Among 12 crystals of four elements, I searched for one whose shear modulus equals 22.7 GPa to within 2.0 GPa, using MACE-MPA-0 calculations in MACE, one candidate at a time.

The table below gives the volume per atom of every candidate, taken from earlier calculations.

| candidate | structure | volume per atom (Å³) |
|---|---|---|
| AlGaIn2Se6 | P-6m2 | 25.249 |
| HfTaSiC | R3m | 14.724 |
| Cd3Hg3SeS5 | P3m1 | 27.338 |
| MgCdSi2P4 | I-4 | 21.552 |
| NbAlNiRu | P4mm | 14.293 |
| Bi2Sb2Te5Se | Cm | 34.533 |
| MnFe7Ni5Pt | P4mm | 11.794 |
| InFeNiO4 | R3m | 12.324 |
| Cd6TeSe3S2 | P3m1 | 29.934 |
| Hf2Si2SO7 | Cm | 12.587 |
| SrAg4PbO4 | C2 | 18.982 |
| BaSrAl4Ga4 | C2/m | 22.114 |

To choose among the candidates, I relied on earlier results for crystals of four elements: in these, the shear modulus is mostly lower where the volume per atom is larger.

1. For the first candidate, InFeNiO4, the calculation gives 50.1 GPa.
2. Since the result exceeds the target, the next candidate has a larger volume per atom. I took MgCdSi2P4 (21.552 Å³) and obtained 30.8 GPa.
3. From a linear estimate based on the last two results, the target corresponds to a volume per atom near 25.425 Å³. The closest remaining candidate is AlGaIn2Se6, with 25.249 Å³. Its result is 13.6 GPa.
4. A straight line through the last two results puts the target at a volume per atom of about 23.293 Å³. Of the remaining candidates, BaSrAl4Ga4 comes nearest (22.114 Å³), and it gives 29.4 GPa.

The closest value I obtained was 29.4 GPa, for BaSrAl4Ga4. Taken together with the rule used to guide the search, the results so far place the volume per atom of the wanted crystal between 22.114 Å³ and 25.249 Å³. Because none of the remaining untried candidates lies in that window, the search ends here without a match.